## Adjusting strain along [100] under uniaxial stress to reach a target transverse strain in SnO2 (rutile)

For SnO2 (rutile), the strain along [100] under uniaxial stress is sought at which the transverse strain equals 0.280 % to within 0.050 %. The calculations employ rigid-ion Morse and were run in LAMMPS. It should be noted that results can be obtained only at -1.5, -0.75, +0.75 and +1.5 %.

The initial run was made at +0.75 % and produced -0.263 %. It is established that a crystal that is stretched in one direction usually shrinks across it. Given that the value so far is too low, the next setting to examine is -0.75 %, and its result is 0.261 %. The search is therefore complete, having required two runs in total.